The task is to find the thickness of a film with (10-11) faces at which Ti (hcp) has a density of states near the Fermi level of 1.306 states/eV per atom, to within 0.040 states/eV per atom. The density of states near the Fermi level is calculated with r2SCAN in VASP 6.6.1. The available settings are 6.6, 11, 15.4 and 19.8 Å, and no other values can be run.

A first run is made at 11 Å, and it gives 1.548 states/eV per atom.

The value lies above the target, but from one run we cannot tell which way to move. A run at 6.6 Å gives 1.993 states/eV per atom.

The direction was wrong, so we go to the other side and run at 15.4 Å. The result is 1.334 states/eV per atom.

That result is close enough to 1.306 states/eV per atom, and the search stops after three runs.